**Setting biaxial strain in the (001) plane so that MgSn3O4 (Amm2) has the wanted minimum direct gap**

Target: a minimum direct gap of 2.08 eV for MgSn3O4 (Amm2), with a tolerance of 0.01 eV. The setting to vary is the biaxial strain in the (001) plane, and the calculations use PBE+D3(BJ) in VASP. Only the settings -0.8, 0, +0.8 and +1.6 % are available, so the search is limited to these values.

First setting: +0.8 %. Result: 1.98 eV. Too low so far. To learn which way to move, we add a run at -0.8 %, which gives 2.08 eV. This meets the target of 2.08 eV within the tolerance. The search is complete.